## Locating a target lattice parameter a for BaZrAl2O6 (P4/mmm) by scanning the pressure

We determine the pressure at which the lattice parameter a of BaZrAl2O6 (P4/mmm) reaches 3.6477 Å within 0.0050 Å, using PBEsol calculations in SIESTA 5.4.2. Runs are available at 0, 5, 10 and 20 GPa and at no intermediate values.

A first calculation at 0 GPa returns 3.7482 Å.
Physical reasoning sets the next step: pressure usually shortens the lattice parameters. As the value is too high, the search continues at 10 GPa and obtains 3.6935 Å.
A straight line through the last two runs reaches the target near 18.4 GPa. The nearest available setting, 20 GPa, gives 3.6477 Å.
This value is within the tolerance, and the search stops here after three runs.